Take Sb (R-3m). Which share of Sb replaced by Au gives it a lattice parameter a of 4.3942 Å, to within 0.0020 Å? We'll find out by running PET-OMat-S in UPET 0.3.1. The choices are 0, 1.85, 3.12 and 6.25 %. Those are the only settings we can run.

Start with 3.12 %. It comes out at 4.3707 Å.

That's too low. One run doesn't tell us which way to go. So we try 6.25 % next. It gives 4.3438 Å.

Draw a straight line through the last two runs. It hits the target at about 0.4 %. The nearest setting we can use is 0 %. There we get 4.3937 Å.

That is close enough to 4.3942 Å. The search is done after three runs.